InCo2Ni (I4/mmm): reaching a target volume per atom by varying the biaxial strain in the (001) plane

Our aim is a volume per atom of 13.23 Å³ for InCo2Ni (I4/mmm), within 0.01 Å³, by choosing the biaxial strain in the (001) plane. We find the right setting through PBE calculations done with SIESTA. The settings open to us are limited to -1.2, 0, +1.2 and +2.4 %, so only these can be considered.

At 0 %, the first calculation yields 13.33 Å³. The result is too high. Physics helps with the next choice here: stretching a crystal usually gives it more volume. Following this, we move to −1.2 %, which gives 13.23 Å³. This is within the tolerance, so the search ends here.